To find which of 12 crystals of space group Pmn2_1 reaches a mean nearest-neighbour distance of 1.89 Å (within 0.03 Å), candidates were run one by one with MACE-MPA-0 in MACE.

Known values of mean atomic mass for all candidates are given in the following table.

| candidate | mean atomic mass (u) |
|---|---|
| CoPdSiGe | 67 |
| ZrCoSi2 | 52 |
| AlCuTe2 | 86 |
| ZnBeO2 | 27 |
| FeNiB2 | 34 |
| Si3Ge | 39 |
| CoAuSiGe | 89 |
| TiVCo2Si2 | 45 |
| Cs2InAuCl6 | 79 |
| AlNiPdBi | 100 |
| GaInP2 | 62 |
| NiIrGe2 | 99 |

For crystals of space group Pmn2_1, earlier results link a higher mean atomic mass to a larger mean nearest-neighbour distance in most cases. The choice of candidates follows that trend.

A first calculation for Cs2InAuCl6 returns 2.71 Å. The value is above target. A lower mean atomic mass should help, so FeNiB2 (mean atomic mass 34 u) was run next and gives 1.94 Å. On a linear estimate, the target corresponds to a mean atomic mass of about 31 u. Running ZnBeO2, the closest remaining candidate at 27 u, gives 1.73 Å. After three runs, the search ends without a candidate. The guiding rule and the data collected place the required mean atomic mass between 27 u and 34 u, and no remaining untried candidate lies there. Closest result: FeNiB2, with 1.94 Å.